## Finding the biaxial strain in the (001) plane that gives LiGaSeS (I2_12_12_1) a target in-plane stress

For LiGaSeS (I2_12_12_1), find the biaxial strain in the (001) plane that gives an in-plane stress of 0.321 GPa, within 0.070 GPa. Method HSE06, program unnamed. Settings other than -1.5, -0.75, +0.75 and +1.5 % cannot be run.

At −0.75 % the result is −0.353 GPa.

The result so far is too low, and more stretching needs more tensile stress. +1.5 % is therefore next and gives 0.644 GPa.

A straight line through the last two runs reaches the target near +0.77 %. The nearest available setting is +0.75 %, which gives 0.339 GPa.

That meets the target of 0.321 GPa within tolerance after three runs. Search complete.